**Target band gap in crystals that contain tin**

Using PBE+D2 in Quantum ESPRESSO, the band gap is calculated for candidates from 10 crystals that contain tin in turn until one lies within 0.040 eV of 1.436 eV. All structures had previously been relaxed with rev-vdW-DF2. Each candidate's mean atomic mass is known beforehand and is given in the table below.

```
candidate    structure  mean atomic mass (u)
Sn6S             P-31c                   106
CdSnP2S6           R-3                    49
Mo2GeSnTe6          R3                   115
CdSn3Se4          P4mm                    98
SnPS3             C2/m                    49
Ge2Sn2Te3Se         Pm                   106
CdSn3O4           P4mm                    67
MgSnS2            P4mm                    52
GeSnTeSe            Pm                    99
GeSnPCl         Pmn2_1                    64
```

The candidates are crystals that contain tin. For such crystals that contain tin, earlier results link a higher mean atomic mass with a smaller band gap in most cases. The choice relies on this link.

For the first candidate, Ge2Sn2Te3Se, the band gap comes out as 0.164 eV. The value falls short of the target, so the search moves to a lower mean atomic mass. CdSnP2S6, at 49 u, gives 1.424 eV. This crystal is the one that was looked for, and the search ends here.